The question is: what thickness of a film with (11-20) faces brings the ionisation energy of ZnGeN2 (P3m1) to 5.21 eV, to within 0.02 eV? The calculations use PBEsol in CP2K 2026.2. The crystal structures were relaxed beforehand with a different method, PBE. For this question, the set of allowed settings is fixed: 4.8, 6.4, 8 and 9.6 Å.

The first setting tried is 6.4 Å, which gives 5.44 eV. The value is above the target. With only one run we cannot tell which way to move, so we try 4.8 Å. The result is 5.67 eV. Since the result moved the wrong way, we change direction and run at 8 Å. The result is 5.27 eV. The result moved toward the target but did not reach it. So we go further, to 9.6 Å, and get 5.20 eV. This lies within the tolerance around the target, and the search is complete after four runs.